Question: at which biaxial strain in the (0001) plane does the strain normal to the plane of NaSn2As2 (R-3m) reach 1.111 %, within 0.100 %? I answer it with PET-OMAD-S calculations in UPET 0.3.1. My calculations are restricted to -1.5, -0.75, +0.75 and +1.5 %, so the answer has to come from those runs.

First run at −0.75 %: 0.525 %.

The value so far is too low. Since a crystal that is stretched in a plane usually gets thinner across it, I moved to −1.5 %, which gives 1.074 %. The result matches the target of 1.111 % closely enough, so I end the search.